Target: a minimum direct gap of 1.8 eV within 0.1 eV for SiGe (Pmma). Variable: thickness of a hydrogen-capped film with (001) faces. Calculations: HSE06@PBE, GPAW. The geometries used here come from a relaxation with LDA. Runs can be made only at 5.5, 11, 16.5 and 22 Å.

First run, at 16.5 Å: 1.4 eV.

Below the target, with no direction known from a single run. Run 2, at 11 Å: 1.7 eV.

The result lies within the tolerance around the target 1.8 eV. The search stops after two runs.